Goal: among 11 cobalt-doped crystals that contain oxygen, find one with a gap between filled and empty levels of 0.339 eV, within 0.030 eV. Gap between filled and empty levels is calculated one candidate at a time with PBE in VASP. For each candidate, distance to the site's neighbours is already known from earlier calculations:

```
candidate  crystal structure                      defect  mean distance to neighbours (Å)
Na3CuO2                 R-3c  Co-doped, cell of 24 atoms                             1.76
LaFe2BiO6                 R3  Co-doped, cell of 30 atoms                             2.05
BiFeO3                   R3c  Co-doped, cell of 30 atoms                             2.06
YFe3B4O12                R32  Co-doped, cell of 40 atoms                             1.94
NaLi7O4                P-43m  Co-doped, cell of 48 atoms                             2.24
InFeO3                   R32  Co-doped, cell of 40 atoms                             2.07
LiRhO2                 Fd-3m  Co-doped, cell of 32 atoms                             2.17
ZnAl2O4               spinel  Co-doped, cell of 28 atoms                             1.95
Li2ZrMoO6                 R3  Co-doped, cell of 40 atoms                             2.07
MgCO3                   R-3c  Co-doped, cell of 40 atoms                             2.13
BaHfFe2O6                 R3  Co-doped, cell of 30 atoms                             2.10
```

Among cobalt-doped crystals that contain oxygen, earlier results link a larger distance to the site's neighbours to a smaller gap between filled and empty levels in most cases. The search uses this to pick the next candidate.

Co-doped Na3CuO2 is run first and gives 0.823 eV. Result too high. Next candidate Co-doped YFe3B4O12, distance to the site's neighbours 1.94 Å, larger than before. Result 0.356 eV. The result is close enough to 0.339 eV, so this crystal is the one. Search finished.